**Finding the pressure at which ZrSi2GeO8 (C2/m) reaches a target mean nearest-neighbour distance**

Question: what pressure gives ZrSi2GeO8 (C2/m) a mean nearest-neighbour distance of 1.8098 Å, within 0.0008 Å? The runs below use rigid-ion Morse as implemented in LAMMPS 22 Jul 2025. I can run calculations only at the following settings: 0, 2, 4, 6 and 8 GPa.

My first run is at 0 GPa. It gives 1.8177 Å. Result so far: too high. It is known that pressure usually brings the atoms closer together, which points to 2 GPa. That run gives 1.8138 Å. Fitting a straight line to the last two runs, I expect the target near 4.1 GPa. The run at 4 GPa, the nearest option, gives 1.8098 Å. The value is close enough to 1.8098 Å, so I end the search after three runs.